# Crystals of four elements: a search on minimum direct gap

Target: a minimum direct gap of 0.803 eV, within 0.100 eV. The candidates are 9 crystals of four elements. We run PBE calculations in CP2K 2026.2, one crystal after another. Earlier calculations cover the formation energy of each candidate. The values are collected in this table.

```
candidate           formation energy (eV/atom)
Sr3MgPtO6 (R-3c)                       −2.2327
BaCaHf2O6 (I-42m)                      −3.3872
Sr4NbBiO8 (C2/m)                       −2.4381
ScAlIn2O6 (P-6m2)                      −2.3233
CaTi2PbO6 (Imm2)                       −2.7081
Ca3Zr2HfO9 (Cmmm)                      −3.2093
La2LuAlO6 (P4/mmm)                     −3.1036
Al2Ga3As4P (R3m)                       −0.4068
CaHfAl2O6 (Imm2)                       −3.1288
```

Earlier results for crystals of four elements show a trend. Those with a higher formation energy mostly have a smaller minimum direct gap. We use this to guide the choice. The search begins with CaHfAl2O6, which gives 4.215 eV. The result is above the target. The next candidate should have a higher formation energy. We take Al2Ga3As4P, whose formation energy is −0.4068 eV/atom, and get 0.809 eV. This crystal meets the target of 0.803 eV within the tolerance. We stop here, after two runs.